Using PBEsol in VASP, we search for the strain along [001] under uniaxial stress at which the mean nearest-neighbour distance of Nb3WC2 (Cm) comes to 2.1404 Å, allowing a deviation of 0.0004 Å. The setting must come from the list -1, -0.5, 0, +0.5 and +1 %, as these are the only values at which a run is possible.

We begin at 0 % and obtain 2.1460 Å. So far the value is too high. Given that stretching a crystal usually moves its atoms apart, the search turns to −0.5 %, where the calculation yields 2.1437 Å.

A straight line through the last two runs reaches the target at about −1.22 %. The nearest available setting is −1 %, and it gives 2.1404 Å. At −1 % the result, 2.1404 Å, matches 2.1404 Å within the tolerance. This ends the search.